This memo describes a search for the biaxial strain in the (001) plane at which Li4AlGa3O8 (P1) has a volume per atom of 10.62 Å³, within 0.03 Å³. Each run is a calculation with PBEsol in VASP 6.6.1. Calculations can be run only at the following settings: -2.4, -1.2, 0, +1.2 and +2.4 %.

We start at +1.2 %, which gives 10.76 Å³. The value so far is too high. Since stretching a crystal usually gives it more volume, the next run moves to 0 %, which gives 10.62 Å³. With this result inside the tolerance, the search for 10.62 Å³ is complete after two runs.